We want to find the pressure at which ZnReS4 (P2/m) has a lattice parameter a of 4.565 Å, give or take 0.008 Å. To get there, we run PBEsol in GPAW 26.7.0. Keep in mind that the choices are 0, 3, 6, 9 and 12 GPa. We can't do a run at any other setting.

We start at 0 GPa and get 4.722 Å. So far the result is too high. The physics helps here: pressure usually shortens the lattice parameters. Following that, we pick 6 GPa, which comes out at 4.632 Å. The last step went the right way but not far enough, so we go further, to 9 GPa. That gives 4.599 Å. From a straight line through the last two runs, the target should be around 12.1 GPa. We run at 12 GPa, the nearest available setting, and get 4.566 Å. That does it: at 12 GPa we get 4.566 Å, which meets the target of 4.565 Å after four runs.

Here are all the runs from above, in the order we did them.

| pressure (GPa) | a (Å) |
|---|---|
| 0 | 4.722 |
| 6 | 4.632 |
| 9 | 4.599 |
| 12 | 4.566 |